# Selecting a crystal by elastic constant C12 from among crystals of the CsCl type

Among 8 crystals of the CsCl type, we look for one whose elastic constant C12 lies within 3.0 GPa of 64.1 GPa. The calculations use the unnamed code at the HSE06 level, one candidate at a time. The candidates and their mean nearest-neighbour distance, as found in earlier calculations, are as follows.

\begin{tabular}{lr}
\hline
candidate & mean nearest-neighbour distance (Å) \\
\hline
VMo & 2.6340 \\
AlPd & 2.6433 \\
CuPd & 2.5998 \\
CdPd & 2.8153 \\
ScCo & 2.6828 \\
AlFe & 2.4575 \\
GaPd & 2.6727 \\
FeSn & 2.6631 \\
\hline
\end{tabular}

Among crystals of the CsCl type, a larger mean nearest-neighbour distance has mostly gone with a lower elastic constant C12 in earlier results. The search uses this to decide which candidate to try.

For the first candidate, CuPd, the result is 138.4 GPa. As the value exceeds the target, a crystal with a larger mean nearest-neighbour distance is chosen next. This is ScCo, at 2.6828 Å, and the result is 65.8 GPa. With this result inside the tolerance, the crystal sought has been found.